The aim here is to find the biaxial strain in the (001) plane at which BaPtSi3 (I4mm) has a density of 7.42 g/cm³, to within 0.02 g/cm³. The runs were done with r2SCAN in the unnamed plane-wave code. Calculations are available only at the following settings: -4.5, -3, -1.5 and 0 %.

The first run, at 0 %, gives 7.02 g/cm³.
The value so far is too low. Since stretching a crystal usually lowers its density, the next setting to try is -3 %, which gives 7.29 g/cm³.
From the last two runs, a linear estimate places the target at about -4.4 %. At -4.5 %, the closest available setting, the result is 7.42 g/cm³.
This is within the tolerance of the target, so the search stops here after three runs.

The following table gathers the runs described above, listed in the sequence in which they were made.

| strain (%) | density (g/cm³) |
|---|---|
| 0 | 7.02 |
| -3 | 7.29 |
| -4.5 | 7.42 |